For SiGeO4 (Cmmm), the strain along [100] under uniaxial stress giving a band gap of 2.848 eV within 0.007 eV is located with PBEsol calculations in GPAW. The settings available for runs are limited to 0, +1, +2 and +3 %.

The first run, at 0 %, gives 2.898 eV. With the end of the range already tried and found too high, the remaining settings all lay on one side. Of these, +1 % was chosen next. It gave 2.849 eV. This result lies within the tolerance of the target value, so no further runs were made.